Candidates: 14 crystals that contain nitrogen. Target: a band gap of 2.77 eV, within 0.08 eV. Method HSE03, code unnamed, one candidate per run. The crystal structures had been relaxed beforehand with PBE. The mean atomic mass of each candidate is already known and is listed below.

| candidate | mean atomic mass (u) |
|---|---|
| Zr3Si3N8 (Imm2) | 34 |
| YSc3AlN5 (R3m) | 32 |
| In2PN (R3m) | 69 |
| YIn2N3 (P-3m1) | 60 |
| Ti2TaMoCN3 (P3m1) | 53 |
| Sc2AlN3 (R3) | 26 |
| Al2Ga3In3N8 (Cm) | 45 |
| Zr2Ta3N5 (R-3m) | 80 |
| ScHfN2 (P4/mmm) | 63 |
| In4P3N (R3m) | 71 |
| ZrTi3VN5 (I4mm) | 36 |
| GaInN2 (I-42d) | 53 |
| YGa2N3 (P-3m1) | 45 |
| YAl2N3 (P-3m1) | 31 |

Trend from earlier results, limited to crystals that contain nitrogen: higher mean atomic mass, mostly smaller band gap. Candidates are picked accordingly. The search starts with Zr2Ta3N5, which gives 0.00 eV. Too low. The next choice is YSc3AlN5, whose mean atomic mass is lower at 32 u. It yields 0.89 eV. This is too low, so the next candidate has a lower mean atomic mass: Sc2AlN3, with 26 u. It gives 2.72 eV. It matches the target of 2.77 eV. Search complete after three runs.